Finding the biaxial strain in the (0001) plane that gives VSnSe2S2 (P3m1) a target density of states near the Fermi level

Runs with rev-vdW-DF2 in VASP 6.6.1 are used to find the biaxial strain in the (0001) plane at which the density of states near the Fermi level of VSnSe2S2 (P3m1) equals 0.509 states/eV per atom within 0.008 states/eV per atom. Calculations are available only at the following settings: -1.6, -0.8, 0, +0.8 and +1.6 %.

Starting at 0 %, the run gives 0.415 states/eV per atom. The value is below the target, but the direction is not yet known, so we try −0.8 %. This gives 0.371 states/eV per atom.

A straight line through the last two runs reaches the target at about +1.71 %. The nearest available setting is +1.6 %, which gives 0.504 states/eV per atom. The search is complete, since the result now meets the target of 0.509 states/eV per atom within the tolerance. It used three runs.